The task is to find the biaxial strain in the (001) plane at which Co2NiPdGe4 (Pm) has a mean nearest-neighbour distance of 2.342 Å, to within 0.001 Å. The calculations use PBEsol in the unnamed plane-wave code. Calculations are available only at the following settings: -0.75, 0, +0.75 and +1.5 %.

We begin at −0.75 %, where the calculation gives 2.338 Å. The value so far is too low. Since stretching a crystal usually moves its atoms apart, the next setting to try is 0 %, which gives 2.342 Å. This is within the tolerance, so the search ends here.